The aim is to find the share of Li replaced by Ag at which Li3In2 (R-3m) has a density of 5.242 g/cm³, within 0.400 g/cm³. Each run is a PET-MAD-S 1.6 calculation in UPET. No settings other than 0, 33.3, 66.7 and 100 % can be run.

A first calculation at 100 % yields 9.256 g/cm³. The value from the first run, taken at a range limit, exceeds the target. The search continues on the one open side with 66.7 %, which gives 7.778 g/cm³. A linear estimate from the last two runs puts the target near 10 %. The next run is at 0 %, the closest setting available, and gives 4.394 g/cm³. The results at 0 % and 66.7 % lie on either side of the target. A run at 33.3 % gives 6.173 g/cm³. No setting meets the tolerance. 0 % and 33.3 % are neighbours and bracket the target of 5.242 g/cm³, but neither result is close enough. The closest is 0 %, with 4.394 g/cm³. Linear interpolation between the two reaches 5.242 g/cm³ at about 16 %.